The aim is to find the biaxial strain in the (0001) plane at which VGaC2 (P3m1) has a mean nearest-neighbour distance of 1.9335 Å, within 0.0007 Å. Method: PBE in VASP. Runs are possible only at the following settings: -1, 0, +1 and +2 %.

The first run, at 0 %, gives 1.9316 Å. +1 % comes next, because stretching a crystal usually moves its atoms apart and the value so far is too low. It gives 1.9352 Å. No setting meets the target. 0 % and +1 % are neighbours, and the target lies between their results, but neither is within the tolerance. The closest is +1 %, with 1.9352 Å. A straight line between the two results reaches 1.9335 Å at about +0.5 %.